The problem is to find the pressure at which the lattice parameter c of SiO2 (C222_1) reaches 8.11 Å, within 0.03 Å. Calculations with HSE06 in the unnamed code are used to answer it. Only the settings 0, 1.5, 3 and 4.5 GPa may be used for runs. Intermediate values are not accessible.

The calculation at 0 GPa, our starting point, gives 8.35 Å. We know from physics that pressure usually shortens the lattice parameters. With the present value too high, the appropriate next setting is 1.5 GPa, and the calculation there gives 8.11 Å. This value is close enough to 8.11 Å, and the search is complete after two runs.